Out of 13 films that contain gallium, we want the one with an electron affinity of 4.57 eV, within 0.05 eV. Calculations use PBE in VASP 6.6.1 and treat one candidate at a time. Earlier calculations give the band gap of each candidate, as listed in the table below.

```
candidate             crystal structure                    film  band gap (eV)
GaIn2As3(11-20)                    P3m1                   8.5 Å          0.868
Al3Ga2As3P2(100)                   Imm2                   6.0 Å          0.405
LaGaO3(11-20)                      R-3c                  11.2 Å          2.576
Al2Ga3Sb5(100)                    I-4m2                   8.8 Å          0.590
Ga2S3(11-20)                       R-3c                  12.4 Å          1.253
Ga2AsP(11-20)                         –  8 Å, As at the surface          1.588
LiGaSe2(11-20)                      R3m                  16.2 Å          0.688
Ga5In10As11N4(11-20)                  –  11 Å, N at the surface          0.163
AlGa3AsP3(010)                       Cm                   9.8 Å          0.995
GaInAs2(11-20)                     P3m1                   4.2 Å          1.755
Ga2SbAsP2(100)                     Imm2                   3.9 Å          0.160
Ga4As3P(010)                         Cm                   8.0 Å          1.121
AlGa2SbAs2(100)                   I-4m2                   4.2 Å          1.029
```

For films that contain gallium, earlier results suggest a simple rule: a larger band gap usually means a smaller electron affinity. We let this rule steer the search.

For GaIn2As3(11-20), the first crystal we calculate, the electron affinity is 4.06 eV. With the value too low, the next choice is Ga5In10As11N4(11-20), which has a smaller band gap of 0.163 eV and gives 4.58 eV. We have found the crystal we were looking for, after two runs.